A sequence of runs with r2SCAN in VASP 6.6.1 is carried out to identify the pressure at which the volume per atom of Ba2FePbO6 (Fm-3m) equals 13.638 Å³ within 0.050 Å³. The settings considered here are restricted to 0, 3, 6, 9 and 12 GPa.

A first calculation at 0 GPa gives 13.901 Å³. It is known that pressure lowers the volume per atom. With the current value too high, the calculation was therefore repeated at 6 GPa, which yielded 13.372 Å³. A linear estimate from the last two runs places the target near 3.0 GPa. The closest setting available is 3 GPa, and it yields 13.626 Å³. With this value, the target of 13.638 Å³ is met within the tolerance, so the search was ended after three runs.